**A search of crystals of space group Cm that contain iodine for a given maximum zone-centre phonon frequency without LO shift**

Out of 8 crystals of space group Cm that contain iodine we seek one whose maximum zone-centre phonon frequency without LO shift is 521.74 cm⁻¹ to within 10.00 cm⁻¹, computing the maximum zone-centre phonon frequency without LO shift for one candidate at a time with PET-MAD-S 1.6 in UPET 0.3.1.

For every candidate, the mean atomic mass is known in advance:

| candidate | mean atomic mass (u) |
|---|---|
| Ge4Sb2IBr | 93 |
| BaMgI2F2 | 76 |
| Ge4P2IBr | 70 |
| Ga4Se2SI | 74 |
| Li2CuTeS3I | 54 |
| Ge4As2IBr | 81 |
| Al4Se2SI | 53 |
| Cu4I3Cl | 84 |

The choice of candidates is guided by a trend seen in earlier results for crystals of space group Cm that contain iodine: where the mean atomic mass is higher, the maximum zone-centre phonon frequency without LO shift is mostly lower.

Candidate 1 is Ge4P2IBr, giving 282.08 cm⁻¹.

The value is too low. We move to a lower mean atomic mass and take Al4Se2SI (53 u), which gives 518.11 cm⁻¹.

The deviation is within the tolerance. The crystal sought has therefore been found after two runs.